Which of 14 crystals of space group R-3 that contain oxygen has a minimum direct gap of 1.5 eV, within 0.1 eV? Candidates are calculated one at a time with WC in SIESTA. Earlier calculations give the formation energy of each candidate:

| candidate | formation energy (eV/atom) |
|---|---|
| AlCuC2O6 | −1.68 |
| Na2TaNbO6 | −2.73 |
| BaSnB2O6 | −2.44 |
| ScAlO3 | −3.41 |
| AlInO3 | −2.43 |
| TaNbH2O6 | −2.14 |
| ScInO3 | −2.68 |
| HfZnO3 | −2.76 |
| LiNbO3 | −2.68 |
| BaZrB2O6 | −3.05 |
| BaTiB2O6 | −2.94 |
| TaNbAg2O6 | −2.05 |
| TiZnO3 | −2.59 |
| ZnSiO3 | −2.39 |

Among crystals of space group R-3 that contain oxygen, earlier results show that a higher formation energy mostly goes with a smaller minimum direct gap. This guides the choice of candidates.

ZnSiO3 comes first and gives 4.3 eV.

To lower the result, AlCuC2O6 is tried, with a higher formation energy of −1.68 eV/atom. It gives 1.3 eV.

This is too low, so the next candidate has a lower formation energy: TaNbAg2O6, with −2.05 eV/atom. It gives 1.5 eV.

With this crystal the target 1.5 eV is met, and the search ends after three runs.